This search looks for the biaxial strain in the (0001) plane that brings the density of Cd3Se2S (R3) to 5.29 g/cm³, to within 0.01 g/cm³, using PET-OMAD-S calculations in UPET. The workflow accepts 0, +1, +2 and +3 % as settings and no others.

Starting at 0 %, the run returns 5.41 g/cm³. +2 % is chosen next because the value is too high and stretching a crystal usually lowers its density. The calculation returns 5.29 g/cm³. This is within the tolerance of the target, and the search ends after two runs.